The task is to pick out, from 10 crystals of space group Amm2, one with a minimum direct gap of 3.4 eV within 0.1 eV. The candidates are calculated singly with rSCAN in VASP. Here is the volume per atom of every candidate, as found in earlier calculations.

| candidate | volume per atom (Å³) |
|---|---|
| In4As3P | 27.752 |
| TaPb2BiO6 | 16.693 |
| NaLaTi2S6 | 21.673 |
| Zr2SnPb3O9 | 14.360 |
| Al4As3P | 22.215 |
| BaSrHf2O6 | 14.083 |
| YSc3In2N6 | 12.411 |
| BaHf2PbO6 | 14.259 |
| Ga4As3P | 22.109 |
| Hf2SnPb3O9 | 14.015 |

We lean on earlier results for crystals of space group Amm2, in which a larger volume per atom mostly goes together with a smaller minimum direct gap.

Starting with Ga4As3P, we get a minimum direct gap of 1.2 eV. That is too low, so we moved to a crystal with a smaller volume per atom: Zr2SnPb3O9, at 14.360 Å³. It gives 3.4 eV. This crystal meets the target of 3.4 eV, which completes the search.